The aim here is to find the strain along [1-100] under uniaxial stress at which TiB2 (P6/mmm) attains a maximum zone-centre phonon frequency without LO shift of 875.16 cm⁻¹, to within 4.00 cm⁻¹. The maximum zone-centre phonon frequency without LO shift is computed with PET-MAD-S 1.6 in UPET. Calculations are available only at the following settings: -2.4, -1.2, 0, +1.2 and +2.4 %.

A first calculation at 0 % gives a value of 807.54 cm⁻¹. That falls short of the target. To learn which way the value moves, a second run is made at +1.2 %, yielding 804.97 cm⁻¹. The last step went the wrong way, so the next run is on the other side, at -2.4 %. It gives 877.05 cm⁻¹. With the result now inside the tolerance, the search ends. It required three runs in all. An interpolation between the runs places the exact value of 875.16 cm⁻¹ near -2.33 %.